Aim: find the share of Se replaced by S at which Y4P2Se3 (P-43m) has a formation energy of -1.52 eV/atom, within 0.01 eV/atom. Method: PET-MAD-S 1.6, run in UPET. The choice is restricted to 0, 33.3, 66.7 and 100 %.

The first run, at 0 %, gives -1.47 eV/atom.

The first run used the setting at one end of the range, and its value was too high. Only settings on one side remain, so 33.3 % is next. It gives -1.52 eV/atom.

That meets the target of -1.52 eV/atom within the tolerance, so no further runs are needed.